### Screening crystals of space group P-43m for a target density

The question addressed here is which of 9 crystals of space group P-43m has a density of 5.34 g/cm³, within 0.10 g/cm³. The density is calculated with WC in GPAW, one candidate at a time.

For all candidates, the mean atomic mass is available beforehand. The values are as follows.

| candidate | mean atomic mass (u) |
|---|---|
| Ca4Cl5F3 | 32.88 |
| Ga4SbP3 | 61.70 |
| Si3As4 | 54.85 |
| AlIn3As4 | 83.89 |
| AlIn3P4 | 61.92 |
| Si3Bi4 | 131.45 |
| Si3P4 | 29.74 |
| Si3Sb4 | 81.61 |
| InB3P4 | 33.89 |

Among crystals of space group P-43m, a higher mean atomic mass has mostly gone with a higher density in earlier results, and the search makes use of this.

The first candidate is Si3As4, whose density comes out as 4.29 g/cm³. This is too low, so a crystal with a higher mean atomic mass is taken next: Si3Sb4, whose mean atomic mass is 81.61 u. It gives 4.99 g/cm³. A straight line through the last two results puts the target at a mean atomic mass of about 94.99 u. Of those left, AlIn3As4 comes nearest (83.89 u), and it gives 5.23 g/cm³. With the value too low, Si3Bi4 is chosen next for its higher mean atomic mass of 131.45 u. Its result is 7.17 g/cm³. The search ends here without a match. Taken together with the guiding rule, the results so far place the mean atomic mass of the wanted crystal between 83.89 u and 131.45 u, yet none of the untried candidates falls in this interval. The closest result, obtained after four runs, was that of AlIn3As4, at 5.23 g/cm³.